Finding the share of Sb replaced by As that gives Sb2Se3 (Pnma) a set mean nearest-neighbour distance

Which share of Sb replaced by As gives Sb2Se3 (Pnma) a mean nearest-neighbour distance of 2.516 Å, within 0.009 Å? Each run is a rev-vdW-DF2 calculation in VASP 6.6.1. The available settings are 0, 37.5, 62.5, 75 and 100 %, and no runs can be made at other values.

Starting at 75 %, the result is 2.542 Å. Too high. One run does not show which way to go, so a second run is made at 62.5 %: 2.555 Å. From a linear estimate, the target lies at about 100 %. Running the nearest setting, 100 %: 2.495 Å. The search ends without a match. 75 % and 100 % are neighbours among the available settings, and their results bracket 2.516 Å without either falling within the tolerance. Closest is 100 %, with 2.495 Å. Linear interpolation puts the target at about 89 %.